### Finding the strain along [100] under uniaxial stress at which CuAgSnSe3 (Cm) reaches a given volume per atom

We seek the strain along [100] under uniaxial stress at which CuAgSnSe3 (Cm) has a volume per atom of 26.000 Å³. A deviation of 0.010 Å³ is accepted. The volume per atom is calculated with MACE-MPA-0, using MACE 0.3.16. Only the settings -1.5, -0.75, 0, +0.75 and +1.5 % can be computed. Values between them are not available.

At 0 %, the starting point, the value is 26.148 Å³.

The current value is too high. We recall that stretching a crystal usually gives it more volume. This points to −0.75 % as the next setting, and the calculation gives 26.073 Å³.

A linear estimate from the last two results points to about −1.48 %. We take the closest setting, −1.5 %, and obtain 25.996 Å³.

The result is close enough to 26.000 Å³. The search is complete after three runs.

The runs described so far are gathered in the table below, in their original order.

```
strain (%)  volume per atom (Å³)
0                         26.148
−0.75                     26.073
−1.5                      25.996
```